We look for the pressure that brings the lattice parameter c of La2AlFeO6 (P4/mmm) to 7.669 Å, allowing a deviation of 0.004 Å. The runs are PBE calculations carried out in VASP. Calculations are available only at 0, 1.5, 3, 4.5 and 6 GPa, so the answer has to be chosen from among these settings.

We begin at 0 GPa and obtain 7.712 Å. We know that pressure usually shortens the lattice parameters. With the value so far too high, this tells us to continue with 1.5 GPa, and that run yields 7.692 Å. On a straight line through the last two points, the target lies at about 3.2 GPa. The closest setting we can use is 3 GPa, and there the result is 7.671 Å. With this result inside the tolerance, the search is finished.